We want the maximum zone-centre phonon frequency without LO shift of CaH2 (fluorite) to be 965.7 cm⁻¹, give or take 4.0 cm⁻¹. The setting we change is the pressure. Each run is a PBEsol calculation in VASP. The calculations can be done at 0, 1.5, 3 and 4.5 GPa. No other settings are available.

The first run, at 0 GPa, gives 938.4 cm⁻¹. Since the first setting was at the end of the list and gave a value that is too low, the remaining settings all lie on one side. We take 1.5 GPa. The result is 965.7 cm⁻¹. This is close enough to the target of 965.7 cm⁻¹, and we stop after two runs.